**Matching a target band gap within crystals of three elements**

Aim: among 8 crystals of three elements, find one with a band gap of 1.912 eV, within 0.100 eV. Candidates are calculated one by one with B3LYP in PySCF. Structures come from an earlier relaxation with PBEsol.

The table gives the known mean atomic mass for every candidate.

| candidate | structure | mean atomic mass (u) |
|---|---|---|
| BaHfS3 | cubic perovskite | 82.4 |
| NbGaO4 | P-4m2 | 37.8 |
| AlIn3Sb4 | I-42m | 107.3 |
| LaScO3 | P3m1 | 46.4 |
| HgCdSe2 | P-4m2 | 117.7 |
| K3SbS4 | I-43m | 45.9 |
| Al3InP4 | P-43m | 40.0 |
| ZrCoBi | half-Heusler | 119.7 |

The choice is guided by earlier results for crystals of three elements: a higher mean atomic mass has mostly come with a smaller band gap.

The first candidate, K3SbS4, gives 3.653 eV.

The result is too high. Next comes BaHfS3, whose mean atomic mass is higher (82.4 u). It gives 1.874 eV.

With this result the search has found its crystal, after two runs.